We search for the strain along [010] under uniaxial stress that brings the minimum direct gap of Al2AsP (Pmn2_1) to 2.554 eV ± 0.010 eV, using evGW0@r2SCAN in VASP. The crystal structures had been relaxed with PBEsol before these calculations. Calculations are available only at -2.4, -1.2, 0, +1.2 and +2.4 %.

The search begins at 0 %, with a result of 2.516 eV.
The result falls short of the target. A run at -2.4 % shows which way to move, giving 2.380 eV.
A linear estimate from the last two points gives about +0.7 %. The closest setting available, +1.2 %, gives 2.553 eV.
This meets the target within the tolerance, which ends the search.